We searched 14 crystals of the Cu3Au type for one with a density of 17.92 g/cm³, to within 0.60 g/cm³. Candidates were calculated one after the other with PBE in Quantum ESPRESSO 7.5. The following table gives the known mean atomic mass of each candidate.

| candidate | mean atomic mass (u) |
|---|---|
| Co3Ag | 71.17 |
| Nb3Si | 76.70 |
| InPt3 | 175.01 |
| ZrHg3 | 173.25 |
| ScGa3 | 63.53 |
| Ti3Ag | 62.87 |
| TaAl3 | 65.47 |
| LaBi3 | 191.46 |
| MnPt3 | 160.04 |
| Li3Cu | 21.09 |
| Li3Cd | 33.31 |
| Nb3Ga | 87.11 |
| GaAu3 | 165.16 |
| Ni3Si | 51.04 |

The choice is guided by earlier results for crystals of the Cu3Au type: those with a higher mean atomic mass mostly also have a higher density. We started with Co3Ag, which gives 9.35 g/cm³. The result falls short of the target, which points to a crystal with a higher mean atomic mass. For InPt3, with 175.01 u, the value is 17.51 g/cm³. This crystal is the one we were looking for, and the search ends here.